Effect of share of Ca replaced by Sr on the Young's modulus of CaS (rock salt), with a target value in view

I search for the share of Ca replaced by Sr that brings the Young's modulus of CaS (rock salt) to 84.8 GPa ± 0.9 GPa, calculating with PBEsol in VASP. Available settings: 0, 25, 50, 75 and 100 %. Calculations at other settings are not possible.

Starting at 75 %, I get 88.7 GPa. The value is above the target. To find the direction, I run a second point at 25 %, which gives 96.8 GPa. Drawing a straight line through the last two results puts the target near 99 %. At 100 %, the nearest setting, I obtain 85.4 GPa. This meets the target within the tolerance, which ends the search after three runs.